For TaNb2VO10 (Pm), the aim was to find the strain along [010] under uniaxial stress at which the band gap came to 1.75 eV, to within 0.01 eV. This was done by calculations with r2SCAN, using VASP 6.6.1. Calculations could be performed at -2, -1, 0, +1 and +2 %, and at these settings alone.

A first run was made at 0 %. It gave 1.79 eV. As the result lay above the target and the direction was not yet known, a second run was made at -1 %. This gave 1.84 eV. A straight line through the last two runs reached the target at about +0.8 %. The nearest available setting was +1 %, which gave 1.75 eV. Since the value was within the tolerance, the search concluded, having required three runs in all.